At which strain along [100] under uniaxial stress does the uniaxial stress of BaGe (Cmcm) come to 0.549 GPa, within 0.100 GPa? This is determined here with PBE calculations carried out in VASP 6.6.1. For this question, the available settings are -2, -1, +1 and +2 %. Runs at any setting in between cannot be made.

The initial run is made at +2 % and gives 1.004 GPa.

More stretching needs more tensile stress, as is known from physics. With the current value too high, this fixes the side on which the next setting lies, and −1 % was therefore run. Its result was −0.508 GPa.

Drawing a straight line through the last two runs places the target near +1.1 %. The closest setting that can be used is +1 %, and there the result is 0.504 GPa.

This is within the tolerance, and the search ends here after three runs.